# Step by step: reaching a chosen minimum direct gap in AuBr (P4_2/ncm) by changing the biaxial strain in the (001) plane

Our question is simple to state: what biaxial strain in the (001) plane brings the minimum direct gap of AuBr (P4_2/ncm) to 1.49 eV, to within 0.01 eV? Calculations with PBE+D3(BJ) in Quantum ESPRESSO will tell us. Runs are available at -1.6, -0.8, 0, +0.8 and +1.6 % and at no other settings.

Our starting point is 0 %, which gives 1.52 eV.

The value is above the target, but a single run does not show the direction. A second run at -1.6 % gives 1.44 eV.

The straight line through our last two points crosses the target near -0.60 %. Running at -0.8 %, the closest setting, gives 1.48 eV.

That result is close enough to 1.49 eV, and we can stop.